**Finding the biaxial strain in the (0001) plane at which SiC (R3m) reaches a target strain normal to the plane**

Which biaxial strain in the (0001) plane gives SiC (R3m) a strain normal to the plane of -0.16 %, within 0.03 %? Runs with PBEsol in VASP 6.6.1 are carried out until this is settled. Calculations can be carried out only at the following settings: -1.6, -0.8, +0.8 and +1.6 %.

We begin at -0.8 % and obtain 0.17 %. Because the current value is too high and a crystal that is stretched in a plane usually gets thinner across it, the setting is moved accordingly. The run at +0.8 % gives -0.17 %. This agrees with the target of -0.16 % within the tolerance, which concludes the search after two runs. Exactly -0.16 % would be expected at about +0.753 %, by interpolation between the runs.